Search over share of Cd replaced by Mg for a target bulk modulus in CdO (rock salt)

The question for this part of the work was at what share of Cd replaced by Mg the bulk modulus of CdO (rock salt) comes to 137.11 GPa, within 1.00 GPa. We answered it with PBE calculations in VASP 6.6.1. The set of settings we were able to run comprises 0, 25, 50, 75 and 100 % and nothing else.

Our starting point was 0 %, where the calculation gave 125.92 GPa. After the first run, made at an extreme of the range, came out too low, the direction of the search was fixed, and the following run at 50 % produced 136.53 GPa. The target of 137.11 GPa is therefore met at 50 %, where the value is 136.53 GPa, and two runs were needed to get there.